The search covers 10 crystals of space group R-3m, looking for a minimum direct gap of 4.478 eV with a tolerance of 0.200 eV. Each candidate is calculated separately with rev-vdW-DF2 in VASP. Known values of mean atomic mass for the candidates are as follows.

| candidate | mean atomic mass (u) |
|---|---|
| Hf3Si3N8 | 52.27 |
| MgCl2 | 31.74 |
| ScHO2 | 19.49 |
| PdPt3S8 | 79.01 |
| CdBr2 | 90.74 |
| GeBi2Te4 | 143.00 |
| Sc2SnTe4 | 102.72 |
| PbBi2Te4 | 162.22 |
| GeI2 | 108.81 |
| SnBi2Te4 | 149.58 |

Earlier results for crystals of space group R-3m show that those with a higher mean atomic mass mostly have a smaller minimum direct gap, and this guides the choice of candidates.

The search opens with PdPt3S8, at 0.471 eV.

With the result below the target, the search moves to a lower mean atomic mass and takes ScHO2 (19.49 u), which gives 4.367 eV.

This crystal meets the target of 4.478 eV, so the search ends after two runs.